We look for a crystal among 12 point defects in crystals that contain sulfur whose change in volume per atom is −2.849 %, within 0.100 %. The change in volume per atom is calculated with r2SCAN+D3(BJ), using GPAW 26.7.0, for one candidate after the other.

From earlier calculations, the candidates have the following values of distance to the site's neighbours.

```
candidate    crystal structure                      defect  mean distance to neighbours (Å)
Mo4Se7S                    R3m   I-doped, cell of 24 atoms                            2.815
GaS                   P6_3/mmc  Se-doped, cell of 32 atoms                            2.430
Ga4Se3S                     Pm  Br-doped, cell of 32 atoms                            2.636
SnS2                    P6_3mc  Te-doped, cell of 54 atoms                            2.651
W3MoSeS7                  P3m1                    4.76% Sb                            2.746
HfSeS                    P-3m1   I-doped, cell of 24 atoms                            2.944
WSnSeS3                   P3m1  Br-doped, cell of 24 atoms                            2.640
Nb4Se3S5                  P3m1                      20% Cl                            2.541
TaS2                 CdI2 type                    11.1% Sc                            2.524
ReWMo2S8                  Pmm2                     12.5% P                            2.415
HfSnS4                   P-3m1  Zr-doped, cell of 24 atoms                            2.562
Mo4Te2Se3S3               P3m1                      25% Sb                            2.616
```

Among point defects in crystals that contain sulfur, earlier results suggest that the change in volume per atom is mostly larger when the distance to the site's neighbours is larger. The search makes use of this trend.

1. A first calculation for I-doped Mo4Se7S gives 2.408 %.
2. Since the result is above the target, we look for a smaller distance to the site's neighbours. Se-doped GaS, at 2.430 Å, gives 0.891 %.
3. The value lies above the target. We therefore choose a crystal with a smaller distance to the site's neighbours, namely ReWMo2S8 with 12.5% P (2.415 Å), which gives −2.910 %.

Since this is close enough to −2.849 %, we have found the crystal and stop here after three runs.